The lattice parameter a of Ta2NbRu4W (P4mm) should come to 2.986 Å, within 0.002 Å. I search over the pressure, with r2SCAN in VASP. I have no settings other than 0, 2, 4 and 8 GPa to work with.

I begin with 4 GPa and get 2.979 Å.

Current result: too low. Because pressure usually shortens the lattice parameters, the next setting is 0 GPa. It gives 2.995 Å.

Drawing a straight line through the last two results, I expect the target at about 2.2 GPa. At 2 GPa, the nearest setting, the result is 2.987 Å.

This is close enough to 2.986 Å. The search ends after three runs.

I collect all runs in the table below, earliest first.

| pressure (GPa) | a (Å) |
|---|---|
| 4 | 2.979 |
| 0 | 2.995 |
| 2 | 2.987 |